**Finding the share of As replaced by N that gives BAs (zinc blende) a chosen transverse speed of sound**

The target is a transverse speed of sound of 4.99 km/s for BAs (zinc blende). A deviation of up to 0.20 km/s is acceptable. We change the share of As replaced by N and calculate with LDA in CP2K. Keep in mind that only a few settings are available. They are 0, 25, 50, 75 and 100 %.

Let us start with 75 %. The result is 7.57 km/s.

This value is too high. One run does not tell us which way to go. So we make a second run at 25 %, which gives 5.48 km/s.

We moved in the right direction, but not far enough. The next run is further on, at 0 %. It gives 5.02 km/s.

The result is close enough to the target of 4.99 km/s. We can stop the search now.